The target is a Fermi velocity of 4.85 ×10⁵ m/s, within 0.40 ×10⁵ m/s. There are 11 crystals that contain copper to choose from. Candidates are calculated one by one, using vdW-DF-C09 in SIESTA 5.4.2. Earlier calculations give the mean nearest-neighbour distance of each candidate. The table lists them.

| candidate | structure | mean nearest-neighbour distance (Å) |
|---|---|---|
| Co2NiCu | Pmm2 | 2.4503 |
| Al2Cu | I4/mmm | 2.6294 |
| InCu | Imma | 2.6123 |
| MnAlCu2 | Heusler | 2.5283 |
| Al2Cu | P4/mmm | 2.5124 |
| CdCuO2 | P4/mmm | 2.0598 |
| CoCu | Cmmm | 2.4039 |
| Cu2Rh | CdI2 type | 2.5372 |
| CuO | wurtzite | 1.9027 |
| InCuAu2 | P4/mmm | 2.8484 |
| Ga2InCu | P4/mmm | 2.9050 |

Earlier results cover crystals that contain copper. In them, the Fermi velocity is mostly higher where the mean nearest-neighbour distance is larger. This helps decide which candidate to try. Start with Al2Cu (P4/mmm). The calculation gives 10.17 ×10⁵ m/s. The value is too high. The next crystal, CdCuO2, has a smaller mean nearest-neighbour distance: 2.0598 Å. It gives 5.87 ×10⁵ m/s. The last two results define a straight line. That line meets the target at a mean nearest-neighbour distance near 1.9524 Å. So CuO is next, at 1.9027 Å. It yields 2.46 ×10⁵ m/s. The search ends here without a match. The results so far and the guiding rule place the wanted mean nearest-neighbour distance between 1.9027 Å and 2.0598 Å. No untried candidate falls in that range. The closest result came from CdCuO2, with 5.87 ×10⁵ m/s.